The aim is the biaxial strain in the (001) plane that brings the volume per atom of AlCo (CsCl type) to 11.55 Å³, within 0.02 Å³. Calculations with PET-OMat-S in UPET 0.3.1 answer this. The accessible settings are limited to -2, -1, 0, +1 and +2 %.

The first run, at 0 %, gives 11.59 Å³. The result is too high. It is known that stretching a crystal usually gives it more volume, which points to -1 %. The run at -1 % gives 11.49 Å³. Neither -1 % nor 0 %, which are neighbours among the available settings, gives a result within tolerance, although the target 11.55 Å³ lies between their results. Of the two, 0 % is closer, with 11.59 Å³. A linear estimate places the target at about -0.4 %.